Using GPAW with PBEsol, candidates from 12 films with (001) faces are calculated one by one until the electron affinity matches 6.54 eV within 0.20 eV.

Earlier calculations give the mean nearest-neighbour distance of each candidate, listed in the table below.

| candidate | crystal structure | film | mean nearest-neighbour distance (Å) |
|---|---|---|---|
| CsBSe3(001) | P2_1/c | 5.9 Å | 2.2967 |
| MgO(001) | rock salt | 8.4 Å | 2.1005 |
| Na3AsS4(001) | I-43m | 7.0 Å | 2.4240 |
| SrCa2O3(001) | – | 14 Å, Sr at the surface | 2.3858 |
| CaS(001) | rock salt | 5.6 Å | 2.7724 |
| CaBr2(001) | Pnnm | 10.8 Å | 2.8021 |
| TiWO4(001) | P2_1/c | 9.8 Å | 1.8806 |
| HfO2(001) | Pbca | 5.0 Å | 2.0099 |
| SiGeO4(001) | P2_1 | 14.0 Å | 1.6602 |
| GeSnO4(001) | P-42_1m | 6.1 Å | 1.8279 |
| CsSrBr3(001) | Pnma | 8.1 Å | 3.0558 |
| K2Na3Cl5(001) | – | 14 Å, K at the surface | 2.8025 |

To pick the next candidate, we use a trend seen in earlier results for films with (001) faces: a larger mean nearest-neighbour distance mostly comes with a smaller electron affinity. Starting with Na3AsS4(001), the result is 4.06 eV. With the value below the target, GeSnO4(001) is chosen for its smaller mean nearest-neighbour distance of 1.8279 Å. It yields 6.53 eV. Since the result lies within the tolerance, the search is over and this crystal is the one sought.